Objective: find the biaxial strain in the (001) plane at which the in-plane stress of Al2CuAgSe4 (I-4) reaches 1.316 GPa, within 0.100 GPa. Method: PBEsol calculations in VASP. Only the settings -2, -1, +1 and +2 % can be run.

Starting at -2 %, the calculation gives -1.418 GPa. The current value is too low. Since more stretching needs more tensile stress, the next run uses -1 %. It gives -0.690 GPa. The last two runs, joined by a straight line, give an estimate of about +1.8 %. The next run is at +2 %, the nearest setting available, and gives 1.255 GPa. The target of 1.316 GPa is met within tolerance, and the search stops here.

The following table records each run described above, in the order performed.

| strain (%) | in-plane stress (GPa) |
|---|---|
| -2 | -1.418 |
| -1 | -0.690 |
| 2 | 1.255 |